**Finding the strain along [1-100] under uniaxial stress at which HfCo6Ge6 (P6/mmm) has the volume per atom we want**

Here is the question. At which strain along [1-100] under uniaxial stress does the volume per atom of HfCo6Ge6 (P6/mmm) reach 13.147 Å³, within 0.009 Å³? We answer it with PBE calculations in GPAW. Nothing between the listed points is computed. The available settings are -2.4, -1.6, -0.8 and 0 %.

Start with 0 %. The value comes out at 13.262 Å³. Right now we are too high. From physics, stretching a crystal usually gives it more volume. So the next run should use -1.6 %. That run gives 13.145 Å³. That result falls inside the tolerance. The search ends here, with two runs in total. If we interpolate between the runs, we get about -1.573 % for exactly 13.147 Å³.